Tuning the volume per atom of Al3Ga2P5 (I-4m2) by pressure

For Al3Ga2P5 (I-4m2), the question was at which pressure its volume per atom would equal 19.39 Å³, to within 0.06 Å³. Runs with PET-MAD-S 1.6 in UPET 0.3.1 were made to answer it. Runs were possible at 0, 1.5, 3, 4.5 and 6 GPa and at no intermediate or further settings.

The search began at 0 GPa, which gave 20.41 Å³. The result up to this point had been too high. As pressure lowers the volume per atom, 3 GPa lay on the side that should correct this, and it gave 19.70 Å³.

Drawing a straight line through the last two results placed the target near 4.3 GPa. The closest setting available was 4.5 GPa, and it gave 19.40 Å³. This was within the tolerance, and the search ended there.